This search looked for the strain along [010] under uniaxial stress at which Ni3PtSi4 (Cmc2_1) had a density of 7.684 g/cm³, within 0.004 g/cm³. All runs used PBE in VASP. The available settings were -1.6, -0.8, 0, +0.8 and +1.6 %, and no runs were made at other values.

We started at +0.8 %, which gave 7.662 g/cm³.

Because stretching a crystal usually lowers its density, a value that was too low pointed towards 0 %. The run at 0 % gave 7.685 g/cm³.

This was within the tolerance, and the search ended there.

By interpolating between the runs, we estimated that exactly 7.684 g/cm³ lay at about +0.035 %.